This search looked for the pressure that brought the density of Pd2Si (P6_3/mmc) to 9.743 g/cm³, within 0.010 g/cm³, using PBEsol calculations in GPAW 26.7.0. Only 0, 1.5, 3, 4.5 and 6 GPa were available as settings for the runs.

The first run, at 1.5 GPa, gave 9.671 g/cm³. The value so far was too low. Since pressure raises the density, the next run used 3 GPa, which gave 9.742 g/cm³. Since this lay within the tolerance, the search was complete.